**Search over pressure for a target maximum zone-centre phonon frequency without LO shift in RbAgI2 (P-3m1)**

Calculations with PBEsol in Quantum ESPRESSO serve to locate the pressure at which RbAgI2 (P-3m1) reaches a maximum zone-centre phonon frequency without LO shift of 120 cm⁻¹, within 2 cm⁻¹. The available settings were limited to 0, 1, 2, 3 and 4 GPa.

At 0 GPa, the first run yields 97 cm⁻¹. With the first setting already at the limit of the range and its result too low, every remaining candidate lies on one side. Next in line is 2 GPa, with a result of 114 cm⁻¹. A straight line through the last two runs reaches the target at about 2.7 GPa. The nearest available setting is 3 GPa, which gives 121 cm⁻¹. This is within the tolerance, and the search ends after three runs.